This entry searches 13 palladium-doped crystals for one whose substitution energy is 5.579 eV to within 0.400 eV. Candidates are calculated one after another with r2SCAN, using the unnamed plane-wave code.

For each candidate the distance to the site's neighbours is already known from earlier calculations, and these values are collected in the following table.

```
candidate    crystal structure                      defect  mean distance to neighbours (Å)
InAs               zinc blende  Pd-doped, cell of 32 atoms                           2.4618
LiNbO3                     R3c  Pd-doped, cell of 70 atoms                           2.3119
Fe                         bcc  Pd-doped, cell of 32 atoms                           2.5435
Ti                         hcp  Pd-doped, cell of 36 atoms                           2.8895
AgAu3               Cu3Au type  Pd-doped, cell of 32 atoms                           2.8915
Zr2Rh                   I4/mcm  Pd-doped, cell of 24 atoms                           2.8289
LuInAu2                Heusler  Pd-doped, cell of 32 atoms                           2.9431
Cu3PSe4                 Pmn2_1  Pd-doped, cell of 32 atoms                           2.4793
TiO2                  I4_1/amd  Pd-doped, cell of 30 atoms                           1.9823
SrCuAs                P6_3/mmc  Pd-doped, cell of 24 atoms                           2.5202
LaInCu2                Heusler  Pd-doped, cell of 32 atoms                           2.9918
SrTiO3                  I4/mcm  Pd-doped, cell of 40 atoms                           1.9828
Zr3TiPt4Si4                 Pm  Pd-doped, cell of 24 atoms                           2.8135
```

Within palladium-doped crystals, previous results suggest that a larger distance to the site's neighbours usually comes with a lower substitution energy, so the distance to the site's neighbours serves as a guide.

1. The search opens with Pd-doped SrCuAs, for which the result is −0.543 eV.
2. Since the result lies below the target, the next candidate should have a smaller distance to the site's neighbours. The crystal Pd-doped SrTiO3, with 1.9828 Å, gives 9.070 eV.
3. As the result is too high, the search moves to a larger distance to the site's neighbours and takes Pd-doped InAs (2.4618 Å), which comes out at 1.935 eV.
4. The last two results, taken on a straight line, point to a distance to the site's neighbours of about 2.2172 Å, so Pd-doped LiNbO3 is chosen, whose distance to the site's neighbours of 2.3119 Å is closest among those left. It gives 5.408 eV.

This meets the target of 5.579 eV within the tolerance, so this crystal is the match, after four runs.